**Which of the crystals that contain oxygen has the wanted minimum direct gap**

This search goes through 12 crystals that contain oxygen to find a minimum direct gap of 1.97 eV, within 0.20 eV. We calculate the minimum direct gap with PBEsol+D3 in GPAW 26.7.0 for one crystal at a time. We use crystal structures that PBEsol relaxed beforehand.

Each candidate comes with a known mean atomic mass, as listed below:

```
candidate,structure,mean atomic mass (u)
Mg2Al3InO8,Cm,26.6
Mg2GeO4,P-3m1,26.5
La2SO2,P-3m1,68.4
Ga2O3,Cmcm,37.5
CaZn3O4,P3m1,37.5
Mg2SiO4,P-3m1,20.1
MgZn3O4,P3m1,35.6
MgAlGaO4,Imma,26.4
MgAl2O4,spinel,20.3
CdSO4,Pmn2_1,34.7
SiO2,P4_12_12,20.0
Si2GeSnO8,Immm,31.3
```

To choose among the candidates, the search uses what earlier results show for crystals that contain oxygen, namely that a higher mean atomic mass mostly comes with a smaller minimum direct gap.

We begin with MgAlGaO4 and obtain 3.99 eV.

A higher mean atomic mass should bring the value down, so we try CaZn3O4 (37.5 u) and find 1.04 eV.

Joining the last two results by a straight line, we expect the target at a mean atomic mass of about 34.0 u. CdSO4, at 34.7 u, lies nearest and gives 3.40 eV.

The result lies above the target. We therefore turn to MgZn3O4, whose mean atomic mass of 35.6 u is higher, and obtain 1.11 eV.

The results collected so far and the rule behind the search point to a mean atomic mass between 34.7 u and 35.6 u. The untried candidates do not reach into this window, so the search closes without a find. Of the crystals computed, MgZn3O4 comes closest, with 1.11 eV.